Which of 10 point defects in crystals that contain boron has a gap between filled and empty levels of 3.966 eV, within 0.200 eV? The gap between filled and empty levels is calculated for one candidate at a time with r2SCAN+rVV10 in the unnamed plane-wave code. Earlier calculations provide the change in volume per atom for every candidate. These values are collected below.

| candidate | crystal structure | defect | change in volume (%) |
|---|---|---|---|
| YAl3B4O12 | R32 | Zn-doped, cell of 40 atoms | 2.0 |
| CuBSe2 | I-42d | Ag-doped, cell of 40 atoms | 1.4 |
| Ga3B4P7 | I-4m2 | 6.67% Ge | −0.1 |
| B | R-3m | Be-doped, cell of 48 atoms | 0.9 |
| BN | wurtzite | C-doped, cell of 72 atoms | 0.4 |
| BP | R3m | Si-doped, cell of 50 atoms | −0.6 |
| AgBC4N4 | P-43m | Ga-doped, cell of 40 atoms | 5.3 |
| AlBN2 | Pmc2_1 | Pb-doped, cell of 32 atoms | 4.6 |
| AlInB2P4 | Amm2 | Si-doped, cell of 32 atoms | −0.8 |
| BaBBiS4 | P-1 | In-doped, cell of 42 atoms | 1.7 |

In point defects in crystals that contain boron, as earlier results show, those with a larger change in volume per atom mostly also have a larger gap between filled and empty levels. The search is directed accordingly.

The first candidate is Ga3B4P7 with 6.67% Ge, with a gap between filled and empty levels of 0.000 eV. The result lies below the target. Moving to a larger change in volume per atom, we calculate Pb-doped AlBN2 (change in volume per atom 4.6 %) and find 0.411 eV. Because this is too low, the search moves to Ga-doped AgBC4N4, a crystal with a larger change in volume per atom of 5.3 %. Its result is 4.424 eV. For the wanted crystal, the guiding rule and the computed results point to a change in volume per atom in the range from 4.6 % to 5.3 %. None of the candidates not yet tried lies within that range, and so the search stops after the three runs. The nearest value we obtained was 4.424 eV, for Ga-doped AgBC4N4.